# Searching films with (100) faces for a target minimum direct gap

Using the unnamed code with PBE, we calculate the minimum direct gap of 12 films with (100) faces, one at a time, looking for a value of 0.820 eV within 0.080 eV.

The table below lists the mean nearest-neighbour distance of every candidate, taken from earlier calculations.

```
candidate       crystal structure    film  mean nearest-neighbour distance (Å)
Si2GeC(100)                Pmn2_1   6.7 Å                                 1.99
ZrO2(100)                P4_2/nmc   5.4 Å                                 2.06
ZnSiO3(100)                  C2/m   5.0 Å                                 1.77
GaIn4As5(100)                Imm2   8.6 Å                                 2.59
AuPS4(100)                    I-4   9.8 Å                                 2.12
ZrTi3O8(100)                 Cmmm   9.9 Å                                 1.91
GaIn2As2N(100)               Imm2   3.9 Å                                 2.15
In5AsN4(100)                 Imm2   5.5 Å                                 2.18
Al2O3(100)                   Pbcn  10.6 Å                                 1.85
SnO2(100)                  rutile  12.1 Å                                 2.06
Y2ScInN4(100)              I4/mmm   9.5 Å                                 2.27
TiSiO4(100)                  Cmmm  15.7 Å                                 1.80
```

Among films with (100) faces, a larger mean nearest-neighbour distance has mostly gone with a smaller minimum direct gap in earlier results. This helps us decide which candidate to try. First, ZrO2(100) is calculated, giving a minimum direct gap of 2.652 eV. To bring the value down, we pick a crystal with a larger mean nearest-neighbour distance: GaIn4As5(100), at 2.59 Å. This gives 0.839 eV. The target of 0.820 eV is met within the tolerance, so this is the crystal we wanted.